To find a crystal with a density of 4.272 g/cm³, within 0.300 g/cm³, among 15 crystals of space group Pm that contain carbon, we calculate the density of the candidates one by one, with PBEsol in VASP 6.6.1.

We already know the mean atomic mass of all candidates, as follows.

```
candidate      mean atomic mass (u)
TiSi5SnC5                     30.59
GeSn2Pb4C                    143.86
TaNb3C2N2                     63.96
Si3CN4                        19.04
Si9GeC2                       29.12
Ti4AlSiC2                     33.82
Si4Sn3C                       60.06
GePb6C                       165.98
Si3C3N8                       16.60
Si2Ge3SnPbC                   76.50
Si2Ge9C5                      48.12
BaPbC2S2N2Cl2                 53.16
Hf3Si5Ge4C4                   63.40
K2La2Si3CO12                  32.21
ZrHf3C2N2                     84.84
```

We are guided by earlier results for crystals of space group Pm that contain carbon, in which those with a higher mean atomic mass mostly show a higher density.

The search begins with TiSi5SnC5, whose density turns out to be 3.764 g/cm³. We are below the target, so we move to a higher mean atomic mass and take K2La2Si3CO12 (32.21 u). The result is 3.502 g/cm³. The result for K2La2Si3CO12 moved away from the target, against the rule of thumb, so the mean atomic mass is not all that counts. We continue with the search. We are below the target, so we move to a higher mean atomic mass and take Si2Ge9C5 (48.12 u). The result is 4.869 g/cm³. The straight line through the two most recent results meets the target at a mean atomic mass near 41.17 u. So Ti4AlSiC2 is next, at 33.82 u, and it gives 4.291 g/cm³. This crystal satisfies the requirement, and we can stop after four runs.